## Adjustment of the pressure for a chosen lattice parameter a of ReMoTe4 (P-6m2)

Calculations with VASP at the rev-vdW-DF2 level were used to find the pressure for which the lattice parameter a of ReMoTe4 (P-6m2) lies within 0.0040 Å of 3.5133 Å. Only a fixed set of settings could be run, namely 0, 1, 2 and 3 GPa.

I began at 0 GPa, which gave 3.5869 Å. The last result was too high, and because pressure usually shortens the lattice parameters, the following run used 2 GPa. It returned 3.5390 Å. From a straight line through the previous two runs, I estimated about 3.1 GPa. The nearest setting available was 3 GPa, where the value came out as 3.5135 Å. This is within the tolerance, so the search ended there after three runs.